**Screening of crystals of space group P3m1 by elastic constant C33**

This section describes a search among 12 crystals of space group P3m1 for an elastic constant C33 of 57.7 GPa, with a tolerance of 10.0 GPa. Calculations are performed with MACE-MPA-0 in MACE, one candidate at a time.

Earlier calculations provide the volume per atom for each candidate. These values are collected below.

| candidate | volume per atom (Å³) |
|---|---|
| GaInBi2 | 35.9 |
| Si12SnC3 | 17.1 |
| MgTiN2 | 11.1 |
| LiCrAsI | 22.4 |
| LaGd3S6 | 24.9 |
| CoNiPd2 | 13.4 |
| Ta3W3C4 | 12.3 |
| TiTa2SiC4 | 13.0 |
| Al2GaP2N | 17.0 |
| Ga2BiAs | 28.6 |
| Mg2HgS3 | 24.5 |
| NiAuPdSn | 19.0 |

Among crystals of space group P3m1, earlier results show that the elastic constant C33 is mostly lower where the volume per atom is larger. The candidates are chosen with this in mind.

A first calculation is made for Mg2HgS3, yielding 86.9 GPa. The last result exceeds the target. A candidate with a larger volume per atom is therefore calculated: LaGd3S6 (24.9 Å³), which yields 70.5 GPa. A larger volume per atom is sought in the next candidate because the last result lies above the target. This leads to Ga2BiAs, with 28.6 Å³, which gives 78.6 GPa. Contrary to expectation, Ga2BiAs gives a value further from the target. This indicates that the volume per atom is not all that counts, and further candidates are considered. A larger volume per atom is sought in the next candidate because the last result lies above the target. This leads to GaInBi2, with 35.9 Å³, which gives 60.7 GPa. The target is thereby met within the tolerance, and this crystal is taken as the one looked for.